The question is which of 10 crystals that contain scandium has a minimum direct gap of 1.8 eV, within 0.1 eV. We calculate the minimum direct gap one candidate at a time with PW91 in VASP 6.6.1. Structural relaxation was done separately and earlier, with PBEsol. Here is the known mean atomic mass for every candidate.

| candidate | mean atomic mass (u) |
|---|---|
| Sc4GaInN6 (Pm) | 37.37 |
| YSc4InN6 (Pm) | 38.97 |
| LuScAl2O6 (P2_1/c) | 36.99 |
| ScZn2CuS4 (I-42m) | 45.94 |
| Sc2O3 (C2/m) | 27.58 |
| ScAlN2 (R3m) | 24.99 |
| ScAlO3 (R32) | 23.99 |
| Sc4AlInN6 (Pm) | 33.81 |
| NaScZn4N4 (P2/m) | 38.55 |
| YScAl2O6 (P2_1/c) | 28.38 |

Earlier work on crystals that contain scandium gives a useful rule of thumb: higher mean atomic mass, mostly smaller minimum direct gap. That is what steers the next pick. We start with Sc2O3. Its minimum direct gap is 4.0 eV. The result is above target, so a higher mean atomic mass is called for. YSc4InN6 has 38.97 u and comes out at 0.5 eV. A linear estimate from the last two points lands at about 34.74 u for mean atomic mass. The closest remaining candidate is Sc4AlInN6 (33.81 u), which gives 0.9 eV. That is too low, so we move to a crystal with a lower mean atomic mass: YScAl2O6, at 28.38 u. It gives 3.4 eV. Summary of where the search ended: after four runs, the results and the guiding rule point to a mean atomic mass between 28.38 u and 33.81 u. None of the candidates we have not yet tried sits in that window. For reference, the nearest value we found was 0.9 eV, for Sc4AlInN6.